This search looks for the pressure that gives VCo2Ge (Heusler) a lattice parameter a of 5.74 Å, within 0.01 Å. All runs use SevenNet-0 in SevenNet. The available settings are 0, 4, 8 and 12 GPa, and no others can be run.

The first run, at 0 GPa, gives 5.78 Å. The value so far is too high. Since pressure usually shortens the lattice parameters, the next setting to try is 8 GPa, and it gives 5.71 Å. Drawing a straight line through the last two results puts the target near 4.6 GPa. We run the closest setting, 4 GPa, and get 5.74 Å. That lands within the tolerance, so we are done after three runs.